At which biaxial strain in the (100) plane does the mean nearest-neighbour distance of SiGeSn2 (Pmm2) come to 2.5386 Å, within 0.0010 Å? We settle this by calculations with PET-OMAD-S in UPET 0.3.1. Calculations are available only at the following settings: -0.75, 0, +0.75 and +1.5 %.

The search opens with a run at 0 %, which gives 2.5453 Å.

With the result too high, we can rely on a simple physical fact: stretching a crystal usually moves its atoms apart. The setting that this suggests next is −0.75 %, and it gives 2.5387 Å. The result lies within the tolerance of the target value, so no further runs are needed.